The question is at which thickness of a hydrogen-capped film with (111) faces the minimum direct gap of C (diamond) reaches 4.320 eV, within 0.020 eV. We answer it with PBE0@PBE calculations in GPAW. The structures used here were first relaxed with PBEsol. The tabulated values were then calculated on those fixed structures. Only the settings 6.2, 10.3, 14.4 and 18.5 Å can be used here, so any value in between has to be judged from these runs.

The first run, at 10.3 Å, gives 4.077 eV. That is too low, and a single run does not tell us which way to move. A second run at 14.4 Å gives 3.934 eV. That moved away from the target. We switch to the other side and run at 6.2 Å, which gives 4.324 eV. That result is close enough to the target, and the search ends.